This search looked for a crystal among 9 crystals of space group Pm-3m that contain nitrogen whose volume per atom was 10.0 Å³ to within 1.0 Å³. Each candidate was calculated separately with PET-OMat-S in UPET.

For each candidate, the mean atomic mass was known beforehand:

```
candidate	mean atomic mass (u)
Cr3GaN	47.94
Ti3NbN4	36.57
Ba3PN	91.39
CdIr3N	140.62
Ba3BiN	127.00
Ba3AsN	100.18
ZnRu3N	76.52
Ba3SbN	109.55
Ti4CN3	30.69
```

For crystals of space group Pm-3m that contain nitrogen, earlier results indicated that volume per atom mostly rose with mean atomic mass, with a higher mean atomic mass giving a larger volume per atom. Candidates were chosen accordingly.

Starting with Cr3GaN, the result was 11.2 Å³.

Since the last result exceeded the target, Ti3NbN4 was tried next, as its mean atomic mass of 36.57 u was lower. It gave 10.0 Å³.

This crystal met the tolerance, and the search ended with it. In total, two runs were made.